Matching a set band gap within crystals of four elements

The aim is to find, among 15 crystals of four elements, one with a band gap of 1.98 eV, within 0.20 eV. Candidates are calculated one by one with PW91 in ABINIT 10.8.3. Geometries were taken from a prior relaxation with r2SCAN.

For all candidates, the mean atomic mass is known beforehand:

| candidate | mean atomic mass (u) |
|---|---|
| Ge2SnS4O2 (P1) | 47.13 |
| Cs2AgSbBr6 (Fm-3m) | 97.49 |
| Rb4B4Se5S7 (P1) | 50.22 |
| TaNb2WMo (Amm2) | 129.31 |
| SnGeSiC (Pmm2) | 57.86 |
| Ti3TaSi3Ge (Pm) | 60.18 |
| Rb4B4Se9S3 (P1) | 59.60 |
| CsRbAs2O4 (Pmc2_1) | 54.03 |
| ZrTi3Si3Ge (Pm) | 48.96 |
| Cs2AgSbI6 (Fm-3m) | 125.69 |
| Ti2AlW2C3 (P3m1) | 65.80 |
| MgHf2ZnO6 (R3) | 54.27 |
| Rb2B2SeS5 (P2_1) | 43.18 |
| Na2TaNbO6 (Pmm2) | 41.58 |
| Cs2AgSbCl6 (Fm-3m) | 70.81 |

Among crystals of four elements, a higher mean atomic mass mostly goes with a smaller band gap, according to earlier results. The search uses this.

The search starts with Na2TaNbO6, which gives 2.25 eV.

This is too high, so the next candidate has a higher mean atomic mass: Ge2SnS4O2, with 47.13 u. It gives 1.45 eV.

A straight line through the last two results puts the target at a mean atomic mass of about 43.45 u. Of the remaining candidates, Rb2B2SeS5 comes nearest, with 43.18 u. It gives 2.09 eV.

This is the crystal that was looked for, after three runs.